# On the biaxial strain in the (100) plane required for a prescribed density of W4Se5S3 (Cm)

Using the chgnet package at the CHGNet 0.3.0+D3(BJ) level, we search for the biaxial strain in the (100) plane at which the density of W4Se5S3 (Cm) equals 9.09 g/cm³ within 0.01 g/cm³. The available runs are restricted to settings of -1.5, -0.75, 0, +0.75 and +1.5 %.

An initial calculation at 0 % yields 8.93 g/cm³. The value obtained so far is too low. Since stretching a crystal usually lowers its density, the next run used -0.75 %, which gave 9.00 g/cm³.

The straight line through the preceding two runs meets the target at roughly -1.71 %. At the nearest available setting, -1.5 %, the result is 9.09 g/cm³. This falls within the tolerance, and the search is accordingly concluded.

The table below lists each of the runs discussed, in the order of execution.

| strain (%) | density (g/cm³) |
|---|---|
| 0 | 8.93 |
| -0.75 | 9.00 |
| -1.5 | 9.09 |